Calculations with r2SCAN+SOC in the unnamed code are used to find the pressure that gives Ba2ZrTiO6 (P4/mmm) a mean nearest-neighbour distance of 2.153 Å, with a tolerance of 0.003 Å. Runs are available at 0, 4, 8, 12 and 16 GPa and at no intermediate or further settings.

The first calculation is done at 0 GPa and gives 2.185 Å.

Because pressure usually brings the atoms closer together, a value that is too high indicates which side to search. The next setting was 8 GPa, and the result was 2.154 Å. The result is within the tolerance, which ends the search. In total, two runs were needed.